At which thickness of a film with (100) faces does VO2 (P4_2/mnm) have a work function of 5.699 eV, within 0.008 eV? To find out, we run PBEsol calculations in Quantum ESPRESSO at several settings. Here the available settings are 4.5, 6.8, 9.1 and 11.3 Å, and results exist for no others.

We begin at 11.3 Å and obtain 5.729 eV.

We started at one end of the available settings, and the value there is too high. Only the settings on the opposite side can help, so the next run uses 9.1 Å and yields 5.695 eV.

That is close enough to the target, and the search is complete after two runs.